The minimum direct gap of 10 crystals of space group I-42m is calculated one by one with LDA in CP2K until one comes to 2.34 eV within 0.09 eV. Structures used here come from an earlier relaxation with PBEsol. The candidates and their mean atomic masses, known in advance:

| candidate | mean atomic mass (u) |
|---|---|
| CsYSn2O6 | 55.5 |
| LaScAl2O6 | 33.4 |
| ScAl2BiO6 | 40.4 |
| LaYAl2O6 | 37.8 |
| NaLaTi2O6 | 35.4 |
| LaAl2BiO6 | 49.8 |
| RbYSn2O6 | 50.8 |
| Na3VO4 | 23.0 |
| KYSn2O6 | 46.1 |
| KLaTi2O6 | 37.0 |

In earlier results for crystals of space group I-42m, those whose mean atomic mass is higher mostly have a smaller minimum direct gap. The selection follows this rule, restricted to crystals of space group I-42m. The search begins with CsYSn2O6, whose minimum direct gap comes out at 0.80 eV. This is too low, so a crystal with a lower mean atomic mass is next: ScAl2BiO6, with 40.4 u. It gives 2.34 eV. This matches the target of 2.34 eV within the tolerance, so the crystal is the one looked for.